We want the strain along [100] under uniaxial stress at which Al3InAs2P2 (Pmm2) has a volume per atom of 22.78 Å³. A tolerance of 0.02 Å³ is allowed. The runs use r2SCAN in VASP 6.6.1. The available settings are -1.6, -0.8, 0, +0.8 and +1.6 %. No other values can be run.

First run: 0 %. Result: 22.87 Å³. We try -1.6 % next, because the value is too high and stretching a crystal usually gives it more volume. The run gives 22.69 Å³. Draw a straight line through the last two points. It hits the target near -0.80 %. The next run is at -0.8 % and gives 22.78 Å³. The tolerance is met, and no further run is needed.